### Target formation energy of In4Sb3P (Pmm2) reached through the share of Sb replaced by As

At which share of Sb replaced by As does the formation energy of In4Sb3P (Pmm2) come to -0.1187 eV/atom, within 0.0060 eV/atom? This is determined with PET-OMat-S in UPET. No settings other than 0, 33.3, 66.7 and 100 % were considered in the runs.

Starting at 66.7 %, a value of -0.1872 eV/atom is obtained.

The value is too low. Since one run does not show which way to go, a second run is made at 100 %, giving -0.2298 eV/atom.

A straight line through the last two runs reaches the target at about 13 %. The nearest available setting, 0 %, gives -0.1188 eV/atom.

This result lies within the tolerance, so no further runs are made.

The table below gives every run in the order performed.

\begin{tabular}{lr}
\hline
share replaced (\%) & formation energy (eV/atom) \\
\hline
66.7 & -0.1872 \\
100 & -0.2298 \\
0 & -0.1188 \\
\hline
\end{tabular}